## Identifying one of the crystals that contain lead with a specified minimum direct gap

Among 10 crystals that contain lead, a crystal with a minimum direct gap of 3.2 eV is sought, within a tolerance of 0.1 eV. Each candidate is calculated in turn, with LAK in VASP 6.6.1. Prior to these calculations, all structures had been relaxed using rev-vdW-DF2.

As a guide, the mean atomic mass of each candidate is tabulated below.

| candidate | mean atomic mass (u) |
|---|---|
| PbSe (rock salt) | 143 |
| SnPb4Te4Se (R3m) | 154 |
| CdPbO2 (P4/nmm) | 88 |
| Pb2Sb2O5 (P-3m1) | 82 |
| PbSe (Cmcm) | 143 |
| PbO (P4/nmm) | 112 |
| GePbI2Br2 (R-3m) | 116 |
| Pb3SO6 (Cmcm) | 75 |
| MgPbO2 (P4mm) | 66 |
| PbC2O4 (P-1) | 42 |

The choice is guided by a trend seen in earlier results for crystals that contain lead: where the mean atomic mass is higher, the minimum direct gap is mostly smaller. For PbSe (rock salt), the first candidate, the calculation gave 1.0 eV. As the value is too low, the search moved to a lower mean atomic mass, choosing PbC2O4 (42 u). The calculation gave 3.2 eV. The result matches the target of 3.2 eV, so this is the crystal that was looked for. The search took two runs.